The aim is to find the biaxial strain in the (001) plane that brings the strain normal to the plane of TaNb3N4 (Imm2) to 0.873 % within 0.200 %. We calculate this with MACE-MPA-0 in MACE 0.3.16. We compute this quantity only at -2.4, -1.2, +1.2 and +2.4 %.

We start at +1.2 % and obtain −0.872 %.
The value so far is too low. Since a crystal that is stretched in a plane usually gets thinner across it, the next run uses −2.4 %, which gives 1.861 %.
Drawing a straight line through the two latest results places the target at about −1.1 %. At the nearest setting, −1.2 %, we find 0.912 %.
With this value inside the tolerance around the target of 0.873 %, the search concludes.